# How to find the thickness of a film with (001) faces that gives BeO (P4_2/mnm) a wanted surface energy

Here we search for the thickness of a film with (001) faces that gives BeO (P4_2/mnm) a surface energy of 2.115 J/m², with a tolerance of 0.002 J/m², by running SevenNet-l3i5+D3(BJ) calculations in SevenNet 0.13.0. Runs are available at 4, 6.7, 9.4 and 12.1 Å and at no other settings.

We start at 4 Å and get 2.191 J/m². The value from the first run, made at the end of the range, is too high. The remaining settings all lie on one side, so 6.7 Å comes next. It yields 2.122 J/m². Since the last step helped but fell short, the next run is at 9.4 Å, further along. It gives 2.116 J/m². This result is close enough to the target, so the search stops after three runs.